**Searching crystals that contain iridium for a target Grüneisen parameter**

The Grüneisen parameter of 13 crystals that contain iridium is calculated one by one with PBEsol in Quantum ESPRESSO 7.5 until one comes within 0.03 of 2.32. Values of the shear modulus for all candidates come from earlier calculations and are shown here.

```
candidate   structure  shear modulus (GPa)
Al2CuIr        P4/mmm                 82.0
PtIr           P4/mmm                141.8
NiIrSi4        P4/mmm                 52.8
LiIn2Ir       Heusler                 43.7
HfIr3      Cu3Au type                169.8
TaIr3      Cu3Au type                226.0
ScAlIr2        P4/mmm                 97.6
LiGa2Ir       Heusler                 43.3
Al4Rh3Ir        Im-3m                103.7
LiAl2Ir       Heusler                 67.4
Pt3Ir      Cu3Au type                110.3
Ga2IrRu       Heusler                106.7
LiIr          WC type                 67.0
```

Among crystals that contain iridium, a higher shear modulus has mostly gone with a larger Grüneisen parameter in earlier results, and the search uses this as a guide.

The first result is that of NiIrSi4: 1.70.

With the value too low, a candidate with a higher shear modulus follows. PtIr, whose shear modulus is 141.8 GPa, gives 2.53.

A straight line through the last two results puts the target at a shear modulus of about 119.3 GPa. Of the candidates left, Pt3Ir comes nearest (110.3 GPa), and it gives 2.56.

Against the rule of thumb, Pt3Ir took the result further from the target. The shear modulus is therefore not all that matters, and the search proceeds. With the value too high, a candidate with a lower shear modulus follows. LiIr, whose shear modulus is 67.0 GPa, gives 1.53.

According to a straight line through the last two results, a shear modulus of about 100.2 GPa should meet the target. The closest of the remaining crystals is ScAlIr2, with 97.6 GPa, which gives 1.95.

The last two results, joined by a straight line, point to a shear modulus of about 124.6 GPa. Running Ga2IrRu (106.7 GPa), the nearest remaining, gives 2.31.

This matches the target of 2.32, so the search stops with this crystal.